Determination of the biaxial strain in the (0001) plane required for a target density in Zn2Cd4Se5S (P3m1)

The biaxial strain in the (0001) plane at which the density of Zn2Cd4Se5S (P3m1) reaches 5.495 g/cm³, within 0.005 g/cm³, was determined from PBEsol calculations performed with VASP. No runs are possible at settings other than -1.5, -1, -0.5 and 0 %.

A first run at 0 % gave 5.431 g/cm³. The value obtained so far was too low. Since stretching a crystal usually lowers its density, the search moved to -0.5 %, which gave 5.463 g/cm³. A linear estimate based on the last two results places the target near -1.00 %. The closest available setting is -1 %, at which 5.497 g/cm³ was obtained. The target of 5.495 g/cm³ is thus met within the tolerance, and the search was concluded after three runs.